### Screening crystals of three elements by maximum zone-centre phonon frequency without LO shift

Using MACE-MPA-0 in MACE, we calculate the maximum zone-centre phonon frequency without LO shift of 13 crystals of three elements one at a time until one reaches 579 cm⁻¹, within 10 cm⁻¹. The next table collects the bulk modulus for each candidate, as found in earlier calculations.

| candidate | bulk modulus (GPa) |
|---|---|
| TaAl2Ni (I-4m2) | 156 |
| In2AsP (R3m) | 60 |
| HfTa4C5 (Immm) | 362 |
| LiTaO2 (P6_3/mmc) | 172 |
| In6As5N (P3m1) | 58 |
| Ba3Zr2Te7 (I4/mmm) | 41 |
| LaAuSe2 (Pnnm) | 41 |
| TiIn3N4 (Pm-3m) | 173 |
| Ta3Nb3Si2 (R32) | 225 |
| TiTa2Si6 (C222) | 222 |
| Al5As4P (Imm2) | 87 |
| Y2ZnO4 (R3m) | 122 |
| Hf6CN5 (C2/m) | 278 |

Earlier results for crystals of three elements show that those with a higher bulk modulus mostly have a higher maximum zone-centre phonon frequency without LO shift. We use this to guide the choice.

For In6As5N, our first candidate, the maximum zone-centre phonon frequency without LO shift is 509 cm⁻¹. The value is too low. Next comes Y2ZnO4, whose bulk modulus of 122 GPa is higher, and it gives 576 cm⁻¹. This is the crystal we are looking for, so the search stops here.